For Mn2GaPt (Pmmm), the strain along [010] under uniaxial stress is sought at which the density equals 10.894 g/cm³ within 0.004 g/cm³. The search uses MACE-MPA-0 as implemented in MACE. The set of permitted settings is limited to -2, -1, 0, +1 and +2 %, and any run must use one of these.

The search begins at 0 %, where the value is 10.872 g/cm³. It is known that stretching a crystal usually lowers its density. With the present value too low, the search therefore moves to -1 %, which returns 10.893 g/cm³. This is within tolerance of the target, so the search ends here.